Among 10 crystals of two elements, a crystal with a band gap of 0.341 eV within 0.040 eV is sought. The band gap is obtained for one candidate after another from MS2 calculations in VASP. The geometries were taken from an earlier relaxation with PBE+D3(BJ). Each candidate is listed below together with its known mean atomic mass.

```
candidate	structure	mean atomic mass (u)
SbTe	rock salt	124.7
RuSe2	P6_3/mmc	86.3
HfSe2	CdI2 type	112.1
TeSe5	P2	87.1
TeSe5	P1	87.1
InS	R3m	73.4
Sb2Te3	Pnma	125.3
InTe	R3m	121.2
WS2	P6_3/mmc	82.7
ZrS2	CdI2 type	51.8
```

The selection relies on a trend seen in earlier results for crystals of two elements: those with a higher mean atomic mass mostly have a smaller band gap.

1. Starting with TeSe5 (P2), the calculation yields a band gap of 0.404 eV.
2. To lower the result, the next crystal has a higher mean atomic mass: HfSe2, at 112.1 u. Its calculation gives 0.391 eV.
3. Since the result exceeds the target, the next candidate should have a higher mean atomic mass. This is InTe (121.2 u), which gives 0.450 eV.
4. The value for InTe departs from the target in the direction opposite to that expected. Factors other than the mean atomic mass are therefore involved. The search is continued. With the result too high, a candidate with a higher mean atomic mass is selected, namely Sb2Te3 at 125.3 u. It yields 0.363 eV.

This is the crystal in question, and no further candidates are examined.